**Ionisation energy across films with (11-20) faces: finding a suitable candidate**

Using PBE+D3(BJ) in CP2K, we calculate the ionisation energy of 9 films with (11-20) faces one by one until we find a value within 0.03 eV of 4.52 eV. Before these calculations, all structures had been relaxed with LDA.

Previous calculations provide the band gap for every candidate:

```
candidate         crystal structure   film  band gap (eV)
GaInSb2(11-20)                  R3m  4.4 Å          1.072
Al4C3(11-20)                   R-3m  5.0 Å          0.204
Hg2TeSe(11-20)                 P3m1  8.9 Å          0.837
LiBSe2(11-20)                  P3m1  5.3 Å          1.037
Cd2TeS(11-20)                  P3m1  4.3 Å          2.541
La2AlGaO6(11-20)                R-3  8.1 Å          3.343
ZnTe(11-20)                wurtzite  6.4 Å          1.950
ZnSiN2(11-20)                   R3m  9.1 Å          1.187
Hg3TeS2(11-20)                 P3m1  8.5 Å          0.745
```

For films with (11-20) faces, previous results indicate that the ionisation energy mostly rises with the band gap: a larger band gap tends to mean a higher ionisation energy. The choice of candidate follows this trend.

The calculation for GaInSb2(11-20), our first candidate, returns 4.84 eV. That is above the target, so the next candidate should have a smaller band gap: Al4C3(11-20), whose band gap is 0.204 eV. It gives 4.50 eV. That meets the requirement, and this crystal is the one the search was after. The search took two runs.